Candidates: 12 crystals that contain germanium. Target mean nearest-neighbour distance: 1.889 Å, within 0.030 Å. Method: PET-MAD-S 1.6 in UPET 0.3.1, one candidate at a time.

For every candidate, the mean atomic mass is already known:

| candidate | mean atomic mass (u) |
|---|---|
| Ge2SnC3 (Cc) | 50.00 |
| Si5GeSn2 (Cm) | 56.31 |
| NiIrSiGe (Pm) | 87.91 |
| Zr2TiGeO8 (Cm) | 35.91 |
| SiGe4Sn (P3m1) | 72.89 |
| Cu2HgGeTe4 (Ama2) | 113.84 |
| CaZrSi2Ge2 (Imm2) | 55.46 |
| SiGe4Sn3 (Cm) | 84.34 |
| Ge7SnPb4 (P3m1) | 121.33 |
| Cu2GeSe3 (Imm2) | 72.77 |
| Mg4Si2GeSnN8 (P1) | 28.55 |
| HfTiGe2 (Cmmm) | 92.90 |

For crystals that contain germanium, mean atomic mass and mean nearest-neighbour distance tend to rise together. Earlier results show a higher mean atomic mass mostly paired with a larger mean nearest-neighbour distance. This steers the choice.

The first candidate is NiIrSiGe. Its mean nearest-neighbour distance comes out at 2.349 Å.

That is too high. The next candidate has a lower mean atomic mass: Zr2TiGeO8, at 35.91 u. It gives 1.887 Å.

The result matches 1.889 Å. This crystal is the answer.